# The volume per atom of AgCl (rock salt) as a function of share of Ag replaced by Na

For AgCl (rock salt), the share of Ag replaced by Na is sought at which the volume per atom equals 22.09 Å³ to within 0.09 Å³. The calculations employ PET-OMAD-S and were run in UPET. The runs are restricted to 0, 25, 50 and 100 %, and no other settings are available.

The initial run was made at 0 % and produced 20.19 Å³. The starting setting was the most extreme one available. Its value fell short of the target. Settings on the far side do not exist, so the search moved the other way. With 50 %, the value is 20.84 Å³. The direction of the last step was correct, but its size was not sufficient. Proceeding further to 100 % gave 22.08 Å³. The tolerance is met, and the search is accordingly closed.

The following table records each of these runs in the sequence in which it was performed.

```
share replaced (%)  volume per atom (Å³)
0                                  20.19
50                                 20.84
100                                22.08
```